### InAlN2 (P3m1): biaxial strain in the (0001) plane required for a given density

Objective: a density of 5.41 g/cm³ ± 0.01 g/cm³ for InAlN2 (P3m1), reached by adjusting the biaxial strain in the (0001) plane. Method: PET-OMAD-S, run in UPET. Calculations are restricted to the settings -0.5, 0, +0.5 and +1 %.

At 0 %, the first calculation yields 5.46 g/cm³. Status: the value is too high. It is known that stretching a crystal usually lowers its density. Setting +1 % lies on the side this indicates, and its result is 5.38 g/cm³. The last two runs, joined by a straight line, point to roughly +0.62 %. Run at +0.5 %: 5.42 g/cm³. The search ends here, since the result is close enough to the target. Total: three runs.